For NiO (R-3m), we seek the strain along [1-100] under uniaxial stress giving a density of 6.939 g/cm³, with a tolerance of 0.004 g/cm³, from r2SCANh calculations carried out in the unnamed plane-wave code. Calculations are available only at -3, -2, -1 and 0 %.

A first run at 0 % returns 6.883 g/cm³. It is known that stretching a crystal usually lowers its density. As the result was too low, the search moved to -1 % and obtained 6.910 g/cm³. The linear estimate from the last two runs places the target near -2.1 %. We run at -2 %, the closest available setting, and obtain 6.938 g/cm³. This value falls within the tolerance, and no further runs are needed.